**Finding the biaxial strain in the (0001) plane that gives CaAlSiH (P3m1) the desired elastic constant C33**

This section follows a search for the biaxial strain in the (0001) plane that brings the elastic constant C33 of CaAlSiH (P3m1) to 66.0 GPa, with a tolerance of 0.8 GPa, based on PBEsol runs in Quantum ESPRESSO. Runs are available at -3, -2, -1 and 0 % and at no other settings, which means the setting in question can only be one of these.

The initial run is made at -2 % and gives 63.6 GPa. As the result is too low and the direction of change is not yet known, the next run is placed at -1 %, which yields 59.5 GPa. A straight line through the last two runs reaches the target at about -2.6 %, so the nearest available setting, -3 %, is taken next and gives 67.5 GPa. Although 66.0 GPa falls between the results of the adjacent settings -3 % and -2 %, neither lies within the tolerance, so the search ends without a match. The best available setting is -3 %, giving 67.5 GPa, and interpolating linearly between the two results gives about -2.6 %.